# Searching crystals that contain selenium for a chosen minimum direct gap

Among 10 crystals that contain selenium, we look for a minimum direct gap of 1.532 eV, within 0.060 eV. Calculations with LDA in VASP handle one candidate at a time. The crystal structures were relaxed beforehand with PBEsol.

Before any calculation, the mean atomic mass of every candidate is at hand:

```
candidate            mean atomic mass (u)
ScAgSe2 (R3m)                        77.7
Cd4Te3Se (Pmm2)                     113.9
Ga5CuSe8 (P-42m)                     74.6
MgPb4Te3Se2 (I-4m2)                 139.4
ZrSeO (P2_13)                        62.1
Ge2SnTe2Se (P3m1)                    99.7
LiInSe2 (I-42d)                      69.9
Zn2SeS (Cm)                          60.4
NaLiGa2Se4 (C222_1)                  60.7
Ge2PbTe2Se (P1)                     114.4
```

Past calculations on crystals that contain selenium point to a trend. A higher mean atomic mass mostly comes with a smaller minimum direct gap. This guides the choice of candidates.

1. First up is NaLiGa2Se4, with a result of 1.785 eV.
2. That is too high, so the next candidate should have a higher mean atomic mass. The choice is LiInSe2, whose mean atomic mass is 69.9 u. It gives 1.512 eV.

With 1.512 eV, LiInSe2 is the crystal we were looking for. It took two runs to find it.